Among 9 crystals that contain silicon, the search is for a crystal with a mean nearest-neighbour distance of 2.664 Å, allowing 0.020 Å. Each candidate's mean nearest-neighbour distance is computed in turn with PBEsol in SIESTA.

Each candidate's mean atomic mass is known from the outset and appears in the table below.

```
candidate      structure  mean atomic mass (u)
Ni3PtSi4              Pm                  60.4
HfWSi       half-Heusler                 130.1
TiVSi             P4/nmm                  42.3
HfTi2NbSi8          Amm2                  49.3
CoRuSi4           P4/mmm                  45.4
PtSi4               Ccce                  61.5
ZrSiC2            P6_3mc                  35.8
SiSn3O8             P3m1                  42.7
SiGeSn2             Pmm2                  84.5
```

Previous results for crystals that contain silicon reveal that the mean atomic mass and the mean nearest-neighbour distance tend to rise together, those with a higher mean atomic mass mostly having a larger mean nearest-neighbour distance. This helps to narrow the search.

1. The first candidate is HfTi2NbSi8, whose mean nearest-neighbour distance comes out as 2.516 Å.
2. The last result lies below the target, which points to a crystal with a higher mean atomic mass. PtSi4, at 61.5 u, produces 2.448 Å.
3. Despite its mean atomic mass, PtSi4 leaves the value further from the target than before. The guide is imperfect, and the search goes on from here. With the value below the target, SiGeSn2 is chosen for its higher mean atomic mass of 84.5 u. Its result is 2.566 Å.
4. Too low, then. Moving to a higher mean atomic mass leads to HfWSi (130.1 u), for which the calculation returns 2.653 Å.

The result identifies this crystal as the one sought, which concludes the search.